Target: a density of states near the Fermi level of 0.313 states/eV per atom within 0.009 states/eV per atom, among 11 crystals that contain tantalum. Each candidate is calculated in turn with PBEsol in VASP. The table lists the mean nearest-neighbour distance of each candidate, as obtained in earlier calculations.

| candidate | structure | mean nearest-neighbour distance (Å) |
|---|---|---|
| TiTaWC3 | I4mm | 2.1272 |
| TaNbGe | P3m1 | 2.6223 |
| TaW3 | P2/m | 2.7477 |
| TaW7 | P2/m | 2.7282 |
| TaClF3 | cubic perovskite | 2.1844 |
| TaNi2Pb | Heusler | 2.6846 |
| Zr2Ta3NbN3 | Cm | 2.1620 |
| Ta4Al3Ru | Im-3m | 2.7516 |
| TiTaC2 | R-3m | 2.1814 |
| TaNiSi4 | R-3m | 2.3488 |
| TaGa3 | I4/mmm | 2.6706 |

In earlier results for crystals that contain tantalum, the density of states near the Fermi level is mostly higher where the mean nearest-neighbour distance is larger. Candidates are chosen accordingly. First candidate: TaNiSi4, giving 0.443 states/eV per atom. Too high, hence a smaller mean nearest-neighbour distance. Zr2Ta3NbN3, at 2.1620 Å, gives 0.316 states/eV per atom. With the result inside the tolerance of the target, this crystal is the one sought. The search took two runs.